## Finding the biaxial strain in its plane at which GeSnS3 (single layer) reaches a target film height

The film height of GeSnS3 (single layer) depends on the biaxial strain in its plane. Using PET-OMat-S in UPET, we search for the setting that brings it to 7.24 Å, within 0.01 Å. The setup permits calculations at 0, +1, +2 and +3 %, and no other values can be chosen.

Starting at 0 %, the value comes out as 7.30 Å. An initial value above the target, obtained at the limit of the range, left settings on only one side to try. Next was +1 %: 7.24 Å. This agrees with the target of 7.24 Å within the tolerance, which concludes the search after two runs.